Here the task is to tune the biaxial strain in the (0001) plane until the in-plane stress of Ga3InTe4 (P3m1) is −1.76 GPa, within 0.20 GPa. The runs are done with PBE+D3(BJ) in VASP. You can only run the calculation at the following settings: -2, -1, +1 and +2 %.

Starting at −1 %, we obtain −0.81 GPa. So far the value is too high. Since more stretching needs more tensile stress, the next run uses −2 %, which gives −1.70 GPa. We are within the tolerance now, so the search stops here after two runs.